Among 10 crystals of space group P3m1 that contain oxygen, a crystal with a band gap of 2.97 eV ± 0.10 eV is sought. Candidates are calculated one by one with PBEsol in SIESTA 5.4.2. Table: formation energy of the candidates, from earlier calculations.

```
candidate,formation energy (eV/atom)
ZnCoSO,-0.5601
YAlO3,-3.1407
ZnCuO2,-0.9355
SrGeCO,0.0787
LaY2GaO6,-3.0578
CdGeCO,0.4184
YAgSO,-1.5621
Si2GeSnO8,-1.7903
LaLuO3,-3.6583
CaZn5O6,-1.7591
```

Trend for crystals of space group P3m1 that contain oxygen from earlier results: higher formation energy, mostly smaller band gap. The search follows this trend.

The search begins with YAgSO, for which the calculated band gap is 0.97 eV.

This is too low, so a crystal with a lower formation energy is next: LaLuO3, with a formation energy of -3.6583 eV/atom. It gives 3.99 eV.

The straight line through the two latest results reaches the target near a formation energy of -2.9503 eV/atom. The nearest candidate left is LaY2GaO6, at -3.0578 eV/atom, which gives 2.03 eV.

From the last two results, a linear estimate places the target at a formation energy of about -3.3458 eV/atom. The candidate nearest to this is YAlO3, with a formation energy of -3.1407 eV/atom. It gives 2.78 eV.

The closest result was that of YAlO3, 2.78 eV. By the computed values and the search rule, the wanted formation energy lies between -3.6583 eV/atom and -3.1407 eV/atom. The list of untried candidates contains none in this range, and the search ends here without a match.